This section asks which thickness of a film with (0001) faces gives MgNiO3 (R-3) a minimum direct gap of 1.862 eV, within 0.040 eV. Each run is an r2SCAN calculation in the unnamed plane-wave code. The choice is restricted to the settings 4.5, 9, 13.5 and 18 Å, since runs are possible at these values only.

At 9 Å, the starting point, the result is 1.792 eV.

That falls short of the target, but with one point we cannot say which way to move. A run at 4.5 Å gives 1.883 eV. This meets the tolerance, and the search ends here, having taken two runs in total.